The question is at which pressure the mean nearest-neighbour distance of YSc2InN4 (P4mm) reaches 2.240 Å, within 0.001 Å. Calculations with PBE in VASP 6.6.1 answer it. Runs are possible only at the following settings: 0, 2.5, 5 and 7.5 GPa.

At 0 GPa, the first run gives 2.247 Å. The current value is too high. It is known that pressure usually brings the atoms closer together. The next setting is chosen on that basis. The run uses 5 GPa. It gives 2.232 Å. The last two results define a straight line. It meets the target near 2.3 GPa. The next run is at 2.5 GPa, the nearest available setting, and gives 2.240 Å. This matches the target of 2.240 Å closely enough. The search ends.